Searching crystals that contain indium for a target Debye temperature

Which of 13 crystals that contain indium had a Debye temperature of 684.3 K, within 20.0 K? To find out, we calculated the Debye temperature of one candidate at a time, using PET-OMAD-S in UPET 0.3.1. For every candidate, the mean atomic mass was known in advance. It is given in the table below.

| candidate | structure | mean atomic mass (u) |
|---|---|---|
| AlGaIn4P6 | P3m1 | 61.82 |
| Ga2In4Sb3P3 | P3m1 | 88.08 |
| AlGaIn4As6 | Cm | 83.79 |
| Ti3InN | Pm-3m | 54.49 |
| Al2InBi2As | Cm | 110.28 |
| Al2In4PN5 | Cm | 51.19 |
| Al3GaInB3N8 | Pm | 25.62 |
| Al2GaInSb2P2 | Cm | 68.00 |
| Ga3InBi2SbP | Cm | 111.84 |
| Al2Ga3InN6 | Cm | 38.50 |
| ScAlInN3 | C2/c | 38.13 |
| GaInTeS | Pmn2_1 | 86.05 |
| In4SbAs3 | P-43m | 100.73 |

Among crystals that contain indium, a higher mean atomic mass had mostly gone together with a lower Debye temperature in earlier results. This pattern helped us decide which candidate to try. The search started with Ga3InBi2SbP. The calculation gave 194.2 K. Since the value was too low, the next candidate needed a lower mean atomic mass. We took Al2Ga3InN6 (38.50 u), which gave 603.8 K. The result was below the target. We therefore picked Al3GaInB3N8, with a lower mean atomic mass of 25.62 u, and got 808.2 K. A straight line through the last two results put the target at a mean atomic mass of about 33.43 u. Of the candidates left, ScAlInN3 came nearest (38.13 u), and it gave 679.3 K. This was the crystal we had been looking for, so the search stopped here.